Task: among 13 crystals that contain sulfur, find one with a Debye temperature of 568 K, within 10 K. Method: optB88-vdW. Program: CP2K 2026.2. One candidate per run.

The candidates, with their known mean atomic mass:

| candidate | mean atomic mass (u) |
|---|---|
| CaS (rock salt) | 36.1 |
| LiAlS2 (R-3m) | 24.5 |
| Cd4Te3S (Pm-3m) | 108.1 |
| YS (rock salt) | 60.5 |
| La2CdS4 (spinel) | 74.1 |
| MgS (rock salt) | 28.2 |
| Ga2CdS4 (spinel) | 54.3 |
| LuS (rock salt) | 103.5 |
| PtS2 (Pa-3) | 86.4 |
| ZrSiS (P4/nmm) | 50.5 |
| CsBiS2 (R-3m) | 101.5 |
| GeS (rock salt) | 52.3 |
| LaS (rock salt) | 85.5 |

For crystals that contain sulfur, earlier results link mean atomic mass and Debye temperature. A higher mean atomic mass mostly comes with a lower Debye temperature. The choice below follows this. The search starts with Ga2CdS4. Result: 281 K. Below the target. Next candidate: LiAlS2, with a lower mean atomic mass of 24.5 u. Result: 570 K. The result is within the tolerance. This crystal is the answer. The search took two runs.